To answer at which biaxial strain in the (0001) plane the mean nearest-neighbour distance of TaWS4 (P-6m2) reaches 2.4570 Å within 0.0020 Å, runs with rev-vdW-DF2 in Quantum ESPRESSO are carried out. Only the settings -1.5, 0, +1.5 and +3 % were available for the runs.

A first run is made at 0 % and gives 2.4457 Å. It is known that stretching a crystal usually moves its atoms apart. With the present value too low, the next run therefore uses +3 %, which yields 2.4692 Å.

A straight line through the last two runs reaches the target at about +1.4 %. The nearest available setting is +1.5 %, and it gives 2.4571 Å. With this value inside the tolerance, the search is complete after three runs.